### The mean nearest-neighbour distance of In2Ge2O7 (Fd-3m) as a function of share of Ge replaced by Si

A series of SevenNet-0+D3(BJ) calculations in SevenNet 0.13.0 was undertaken to establish the share of Ge replaced by Si at which the mean nearest-neighbour distance of In2Ge2O7 (Fd-3m) lies within 0.0040 Å of 1.8755 Å. The available settings are limited to 0, 25, 50, 75 and 100 %, and calculations at intermediate values are not possible.

The initial run was made at 25 % and produced 1.9290 Å.

To determine the direction of change, given that the value is too high, a second run was made at 50 %. It produced 1.9037 Å.

A straight line through the last two runs reaches the target at about 78 %. The nearest available setting is 75 %, which gave 1.8887 Å.

A linear estimate from the last two results places the target at about 97 %. The run was made at 100 %, the closest setting available, and yielded 1.8760 Å.

The result is within the tolerance, so no further runs are required.